# Biaxial strain in the (0001) plane needed for a given mean nearest-neighbour distance in Cd2Hg2Te3Se (R3m)

Which biaxial strain in the (0001) plane gives Cd2Hg2Te3Se (R3m) a mean nearest-neighbour distance of 2.815 Å, within 0.001 Å? Runs with PBE in the unnamed plane-wave code settle it. The available settings are -0.75, 0, +0.75 and +1.5 %, and no others can be run.

Starting at 0 % gives 2.802 Å. So far the result is too low. Because stretching a crystal usually moves its atoms apart, the search moves to +1.5 %, which gives 2.815 Å. Close enough to the target. Search finished after two runs.